## Finding the biaxial strain in the (001) plane that gives Al3Ag (C2/m) the strain normal to the plane we want

Our goal here is a strain normal to the plane of −0.86 % for Al3Ag (C2/m), within 0.20 %. We vary the biaxial strain in the (001) plane and calculate each setting with PBEsol in VASP. Here the calculations cover -1.6, -0.8, +0.8 and +1.6 % and no other settings.

Our first try is at −1.6 %, and it comes out at 1.75 %. Right now we are too high. Here the physics helps: a crystal that is stretched in a plane usually gets thinner across it. That points us to −0.8 %, which gives 0.93 %. A straight line through our last two results says about +0.95 %. We pick +0.8 %, the setting nearest to it, and get −0.73 %. That is within the tolerance, so we stop here after three runs.

This table collects the runs described above, in the order we did them.

| strain (%) | normal strain (%) |
|---|---|
| −1.6 | 1.75 |
| −0.8 | 0.93 |
| 0.8 | −0.73 |